# Screening of crystals that contain calcium by formation energy

A formation energy of -0.92 eV/atom, within 0.08 eV/atom, is the target of this search among 12 crystals that contain calcium. For each candidate, the formation energy is obtained from a separate BLYP calculation in SIESTA 5.4.2. For all candidates, the mean atomic mass is available in advance, as listed below.

```
candidate    structure  mean atomic mass (u)
CaCoO2          P4/mmm                  32.8
Ca2ScNbO6       P4/mmm                  31.4
Ca2LaNbO6       P4/mmm                  40.8
SrCaTiSnO6        Pmmm                  39.0
Ca2HfSnO6         Amm2                  47.3
Ca2NbBiO6       P4/mmm                  47.8
SrCa3Hg2Sn2      P-4m2                 105.8
Ca2ZnPt           Amm2                  85.2
Sr3CaHg2Sn2      P-4m2                 117.7
CaZrSb2           R-3m                  93.7
SrCaCo2O4       P4/mmm                  38.7
CaZrBi2           R-3m                 137.3
```

Candidates are selected using a trend found in earlier results for crystals that contain calcium: those with a higher mean atomic mass mostly have a higher formation energy.

The calculation of Sr3CaHg2Sn2 is carried out first and gives -0.73 eV/atom. The last result exceeds the target. A candidate with a lower mean atomic mass is therefore calculated: SrCa3Hg2Sn2 (105.8 u), which yields -0.70 eV/atom. Contrary to expectation, SrCa3Hg2Sn2 gives a value further from the target. This indicates that the mean atomic mass is not all that counts, and further candidates are considered. A lower mean atomic mass is sought in the next candidate because the last result lies above the target. This leads to CaZrSb2, with 93.7 u, which gives -0.87 eV/atom. The target is thereby met within the tolerance, and this crystal is taken as the one looked for.